# Tuning the density of Ti3MoSi8 (C222) by biaxial strain in the (001) plane

The aim was to find the biaxial strain in the (001) plane at which Ti3MoSi8 (C222) attained a density of 4.751 g/cm³ within 0.008 g/cm³. Calculations were performed with PBEsol in VASP 6.6.1. Only the settings -1, -0.5, 0, +0.5 and +1 % were available for the calculations.

The starting point was 0 %, with a result of 4.716 g/cm³. The result was too low, so the next setting was taken on the side indicated by the relation that stretching a crystal usually lowers its density. -1 % was then calculated, giving 4.794 g/cm³. A linear estimate based on the last two runs gave about -0.45 %, and the next calculation was made at the nearest setting, -0.5 %. It gave 4.755 g/cm³. This met the target of 4.751 g/cm³ within the tolerance, completing the search after three runs.